The target is a maximum zone-centre phonon frequency without LO shift of 193.4 cm⁻¹, within 20.0 cm⁻¹, among 11 crystals of space group I4mm. Each candidate is calculated separately with PBEsol in VASP. For each candidate, the mean nearest-neighbour distance is known from earlier calculations:

| candidate | mean nearest-neighbour distance (Å) |
|---|---|
| Cs2Tl2BrCl5 | 2.873 |
| LaScInN3 | 2.208 |
| BaZr2PbO6 | 2.184 |
| CaLaAlO4 | 2.042 |
| NaAgHgO2 | 2.151 |
| SrLaAlO4 | 2.076 |
| ZrHfZn | 2.872 |
| BaLaAlO4 | 2.123 |
| HfTiN2O | 1.920 |
| AlWMo | 2.673 |
| Hg2IF | 2.372 |

Among crystals of space group I4mm, a larger mean nearest-neighbour distance mostly goes with lower values of maximum zone-centre phonon frequency without LO shift, according to earlier results. The search uses this.

1. First comes LaScInN3, which gives 566.1 cm⁻¹.
2. This is more than the target, which points toward a larger mean nearest-neighbour distance. ZrHfZn, with 2.872 Å, gives 190.0 cm⁻¹.

This is the crystal that was looked for, and the search ends.